Searching crystals of space group P4/mmm that contain nitrogen for a wanted elastic constant C33

Task: which of 9 crystals of space group P4/mmm that contain nitrogen has an elastic constant C33 of 333.1 GPa, within 7.0 GPa? We calculate the elastic constant C33 with PBEsol in CP2K, one candidate at a time. The table below shows the formation energy for each candidate. These values come from earlier calculations.

```
candidate	formation energy (eV/atom)
YInN2	-0.8602
TaPbNO2	-1.7390
InBiN2	0.5381
InAlN2	-0.3486
BaTaNO2	-2.5152
CaTaNO2	-2.4907
ScAlN2	-1.6257
GaInN2	0.0962
Sn2SN	0.3057
```

Earlier results for crystals of space group P4/mmm that contain nitrogen show a pattern. Those with a higher formation energy mostly have a lower elastic constant C33. This guides our choice. We start with ScAlN2. Its elastic constant C33 comes out as 398.8 GPa. The result is too high, so we go to a higher formation energy. The next candidate is InAlN2 (formation energy −0.3486 eV/atom). We get 334.0 GPa. So this crystal is the one we wanted. We stop.